Calculations with SIESTA 5.4.2, using revPBE, are employed to determine the biaxial strain in the (001) plane at which the volume per atom of NaYBi (I4/mmm) equals 29.819 Å³ to within 0.100 Å³. Calculations are, however, available only at -4.5, -3, -1.5 and 0 %, so the answer must be drawn from these settings alone.

Starting at 0 %, one obtains 30.518 Å³. It is known that stretching a crystal usually gives it more volume. As the result obtained so far is too high, the search moves accordingly to −3 %, where the value is 29.071 Å³. Taking the last two results to lie on a straight line gives an estimate of about −1.4 %, and the run is made at the nearest available setting, −1.5 %. It gives 29.799 Å³. This falls within the tolerance, and the search concludes after three runs.